The target is a basal-plane lattice thermal conductivity at 300 K of 20 W/(m K), within 1 W/(m K), among 12 crystals of space group R-3m. We evaluate the candidates singly with PET-MAD-S 1.6 in UPET 0.3.1.

Each candidate already has a calculated Debye temperature, shown in the table.

| candidate | elastic Debye temperature (K) |
|---|---|
| KLaTe2 | 179.99 |
| ZnGeN2 | 589.65 |
| Zr3Ge3N8 | 531.31 |
| K4ZnAs2 | 194.55 |
| InCuO2 | 335.61 |
| Ge3Sn3N8 | 601.61 |
| MgGeN2 | 825.35 |
| Ge5SnN8 | 721.05 |
| Sc3AlN4 | 923.22 |
| ScAl2InN4 | 797.39 |
| Y2ScInN4 | 575.81 |
| Sr2PBr | 241.77 |

The search draws on earlier results for crystals of space group R-3m, in which the basal-plane lattice thermal conductivity at 300 K is mostly higher where the Debye temperature is higher.

1. The first candidate is ZnGeN2, and its basal-plane lattice thermal conductivity at 300 K comes out as 7 W/(m K).
2. Too low. The next candidate, Sc3AlN4, has a higher Debye temperature (923.22 K) and yields 20 W/(m K).

This crystal meets 20 W/(m K), and the search concludes.